We look for the pressure that brings the density of TaNbC2 (P-3m1) to 9.733 g/cm³, allowing a tolerance of 0.030 g/cm³. The calculations use PBEsol in VASP. Since calculations could be done at 0, 4, 8, 12 and 16 GPa only, the question must be answered among these values.

The search opens with a run at 0 GPa, which gives 9.586 g/cm³.

Because pressure raises the density and the current value is too low, the search moves to 4 GPa. The result there is 9.730 g/cm³. The result is therefore acceptable and no further runs are needed.